Using PBEsol in Quantum ESPRESSO, I searched for the biaxial strain in the (010) plane at which the calculated volume per atom of La2TiO5 (Pnma) equals 14.77 Å³ to within 0.03 Å³. Calculations can be carried out only at the following settings: -2, -1, 0, +1 and +2 %.

My first run used 0 % and gave a value of 15.10 Å³.

The value obtained so far was too high. Since stretching a crystal usually gives it more volume, I chose −2 % as the next setting, which gave 14.76 Å³.

This lies within the tolerance around the target of 14.77 Å³, so I ended the search after two runs.

Between the computed settings, 14.77 Å³ would be reached exactly at approximately −1.94 %.